### Identifying a crystal of suitable mean nearest-neighbour distance among crystals that contain bismuth

This section searches 15 crystals that contain bismuth for a mean nearest-neighbour distance of 2.04 Å, with a tolerance of 0.05 Å. Each candidate is calculated in turn with PET-MAD-S 1.6 using UPET.

For all candidates, the mean atomic mass is already available, as listed below.

\begin{tabular}{lr}
\hline
candidate & mean atomic mass (u) \\
\hline
K2BiSbTe4 (C2/m) & 114.92 \\
Ca2BiCl (P3m1) & 81.15 \\
Sn2Bi2Te4Se (Cm) & 138.31 \\
BiSbO4 (Cmmm) & 65.79 \\
NaBiS2 (R-3m) & 74.02 \\
AlGaBiAs (Pmm2) & 95.15 \\
TlBiCl4 (Cmmm) & 92.53 \\
Bi4Se3SI4 (Pm) & 134.37 \\
NaBiF6 (R-3) & 43.24 \\
GeBi2Te2Se2 (I-4m2) & 129.10 \\
In2AgBiSe2 (I-4m2) & 117.41 \\
Cs4LiAgBi2 (C2/m) & 133.05 \\
Sr2Bi2BrClO4 (Amm2) & 77.25 \\
Cu4BiAs3S4 (Pm) & 68.01 \\
Ni4Bi3Sb (P-6m2) & 122.93 \\
\hline
\end{tabular}

The choice of candidates is guided by earlier results for crystals that contain bismuth, in which a higher mean atomic mass mostly coincides with a larger mean nearest-neighbour distance.

1. The search starts with Cu4BiAs3S4, whose mean nearest-neighbour distance comes out as 2.30 Å.
2. Because the result is too high, NaBiF6 is calculated next. Its mean atomic mass of 43.24 u is lower, and it yields 2.04 Å.

With this result the search for a crystal matching 2.04 Å is complete.